This search aimed to find the pressure that brings the maximum zone-centre phonon frequency without LO shift of MgCl2 (R-3m) to 349 cm⁻¹, within 1 cm⁻¹. All runs used PBE+D3(BJ) in VASP. The possible settings were 0, 1, 2 and 4 GPa, and runs were restricted to these.

The search began at 1 GPa. The result was 352 cm⁻¹. Too high. With only one point the direction was unclear, so we ran a second calculation at 4 GPa, which gave 368 cm⁻¹. Following a straight line through the last two points, the target should be reached near 0.4 GPa. We used 0 GPa, the nearest available setting, and obtained 348 cm⁻¹. This was within the tolerance, so the search ended after three runs.